Which pressure gives MgZnSeS (P3m1) a volume per atom of 21.9 Å³? The tolerance is 0.1 Å³. Runs with PBEsol in Quantum ESPRESSO settle this. The permitted settings are 0, 1.5, 3 and 6 GPa. Runs at other settings are not possible.

The first run, at 0 GPa, gives 22.4 Å³.

The result up to now is too high. The relevant fact is that pressure lowers the volume per atom. This points toward 1.5 GPa. At 1.5 GPa the value is 21.9 Å³. This lies within the tolerance, and the search ends.